### Screening films that contain sulfur by ionisation energy

The question is which of 12 films that contain sulfur has an ionisation energy of 7.68 eV, within 0.06 eV. We calculate the ionisation energy one candidate at a time, with PW91 in VASP. Before these calculations, the structures had been relaxed with a different method, PBE.

Earlier calculations give the band gap of each candidate, as listed below.

| candidate | crystal structure | film | band gap (eV) |
|---|---|---|---|
| Pb4SeS3(10-10) | R-3m | 6.2 Å | 0.30 |
| SnPb2SeS2(11-20) | P3m1 | 8.5 Å | 1.10 |
| Sn5Se3S2(11-20) | R-3m | 8.4 Å | 0.89 |
| Ga2CS(11-20) | R3m | 7.0 Å | 0.98 |
| Pb3SeS2(100) | C2/m | 12.9 Å | 1.01 |
| SnPb2Se2S(11-20) | P3m1 | 8.6 Å | 1.00 |
| SnS2(001) | Fd-3m | 5.3 Å | 1.17 |
| OsS2(001) | Pa-3 | 11.3 Å | 0.38 |
| In2S3(10-11) | R-3c | 5.5 Å | 1.39 |
| PbS(10-10) | P6_3mc | 10.7 Å | 0.82 |
| CdSO4(100) | Pmn2_1 | 9.9 Å | 2.77 |
| CdS(110) | zinc blende | 12.5 Å | 1.48 |

Earlier results for films that contain sulfur show that those with a larger band gap mostly have a higher ionisation energy, and this guides the choice. First we calculate PbS(10-10) and obtain 5.01 eV. Too low. The next candidate, CdSO4(100), has a larger band gap of 2.77 eV and gives 7.70 eV. This crystal satisfies the requirement, and we can stop after two runs.